Adjusting the strain along [001] under uniaxial stress to reach a required volume per atom of HfTi3Si2Ge2 (Pm)

At which strain along [001] under uniaxial stress does the volume per atom of HfTi3Si2Ge2 (Pm) come to 16.09 Å³, within 0.01 Å³? This was determined from PET-MAD-S 1.6 calculations in UPET 0.3.1. The available settings are limited to 0, +0.5, +1 and +1.5 %.

At 0 %, a value of 15.96 Å³ is obtained. The value so far is too low. Since stretching a crystal usually gives it more volume, the next run uses +0.5 %, which gives 16.00 Å³. A straight line through the last two runs reaches the target at about +1.63 %. The nearest available setting is +1.5 %, which gives 16.08 Å³. The result is close enough to the target of 16.09 Å³, and three runs were needed in total.